Which strain along [0001] under uniaxial stress gives W2MoSe2S4 (P3m1) a volume per atom of 17.89 Å³, within 0.03 Å³? Calculations with GFN1-xTB, carried out in tblite 0.8.0, settle this. No settings other than -2, -1, 0, +1 and +2 % can be run.

The initial run is made at 0 % and gives 17.74 Å³. So far the value is too low. The relevant fact is that stretching a crystal usually gives it more volume. Accordingly, +1 % is tried next. Its result is 17.89 Å³. The target of 17.89 Å³ is thus met within the tolerance. The search ends after two runs.